Using PBEsol in VASP, I went through 11 crystals that contain zinc one at a time to find one with a maximum zone-centre phonon frequency without LO shift of 328 cm⁻¹, allowing 20 cm⁻¹. Each candidate's mean atomic mass was known in advance and is given here.

| candidate | structure | mean atomic mass (u) |
|---|---|---|
| Zn2CdTe3 | P6_3mc | 104.3 |
| ZrZn2Ga | P4/mmm | 72.9 |
| MgZnTe2 | Pmn2_1 | 86.2 |
| Zn2BeSe2S | P3m1 | 55.0 |
| MgZn4S5 | I-4 | 44.6 |
| ZnHgSe2 | P6_3mc | 106.0 |
| ZnIn4CdO8 | F-43m | 54.6 |
| MnZnCl2F2 | Cmmm | 38.2 |
| Zn4TeS3 | P3m1 | 60.7 |
| Zn4Ga2O7 | P6_3/mmc | 39.5 |
| ZnSiAsP | P3m1 | 49.8 |

Earlier results for crystals that contain zinc showed that those with a higher mean atomic mass mostly had a lower maximum zone-centre phonon frequency without LO shift, so I used that to guide the choice.

The search began with Zn2BeSe2S, for which I got 528 cm⁻¹. Since the value was too high, I went for MgZnTe2, with a higher mean atomic mass of 86.2 u. It came out at 267 cm⁻¹. A linear estimate from the previous two results put the target at a mean atomic mass near 78.9 u. Next was ZrZn2Ga, whose mean atomic mass of 72.9 u was the closest left, and it came out at 242 cm⁻¹. The step to ZrZn2Ga led away from the target, against expectation, so the mean atomic mass did not tell the whole story. The search continued. Since the value was too low, I went for Zn4TeS3, with a lower mean atomic mass of 60.7 u. It came out at 334 cm⁻¹. With this crystal inside the tolerance, the search was complete after four runs.